This section describes a search among 11 crystals that contain lithium for a maximum zone-centre phonon frequency without LO shift of 449.18 cm⁻¹, within a tolerance of 20.00 cm⁻¹. Each candidate was calculated in turn with PBEsol as implemented in the unnamed plane-wave code.

From earlier calculations, the volume per atom of each candidate is known. We list these values here.

```
candidate           volume per atom (Å³)
LiScO2 (R-3m)                       12.3
LiLaSi3 (I4mm)                      18.1
LiFe3 (Cu3Au type)                  10.6
LiHf2 (I4/mmm)                      20.4
Li12Ga4SO11 (Amm2)                  10.7
Li2NbBiO6 (R-3)                     11.2
LiPbN (P4_2/mmc)                    16.6
LiTaS3 (R3c)                        18.5
LiScCo4Se8 (F-43m)                  18.9
Li2CdCo6Si3 (Cmmm)                  11.2
CaLiSn (P-6m2)                      24.2
```

In earlier results for crystals that contain lithium, the volume per atom and the maximum zone-centre phonon frequency without LO shift mostly move in opposite directions, so that a larger volume per atom goes with a lower maximum zone-centre phonon frequency without LO shift. We use this to pick candidates.

The search begins with CaLiSn. Its maximum zone-centre phonon frequency without LO shift is 352.30 cm⁻¹. The value lies below the target. A crystal with a smaller volume per atom is therefore next: LiHf2, whose volume per atom is 20.4 Å³. It gives 373.65 cm⁻¹. This is below the target, so we turned to LiLaSi3, whose volume per atom of 18.1 Å³ is smaller. Its result is 498.52 cm⁻¹. The linear estimate based on the last two results is a volume per atom of about 19.0 Å³. We therefore calculated LiScCo4Se8, whose volume per atom of 18.9 Å³ is the closest among those left, and obtained 333.71 cm⁻¹. Since the result is too low, we moved to a smaller volume per atom and calculated LiTaS3 (18.5 Å³), obtaining 459.22 cm⁻¹. This crystal therefore meets the requirement, and no further candidates need to be calculated.